## Finding the pressure that gives BaSe (rock salt) a target band gap

Goal of this workflow: a band gap of 1.840 eV (within 0.010 eV) for BaSe (rock salt), reached by adjusting the pressure. Each run is a revPBE calculation in PySCF 2.15.1. Before these calculations, the crystal structures had been relaxed with PBEsol. You can choose from 0, 1, 2 and 4 GPa. Other settings cannot be run.

To begin, we calculate at 0 GPa. The result is 2.042 eV. With the first run at the end of the range already too high, every remaining candidate lies on one side. The workflow picks 2 GPa and obtains 1.935 eV. Drawing a straight line through the last two points puts the target near 3.8 GPa. We run at 4 GPa, the closest setting we can use, and get 1.834 eV. This meets the target within the tolerance. The search took three runs in total.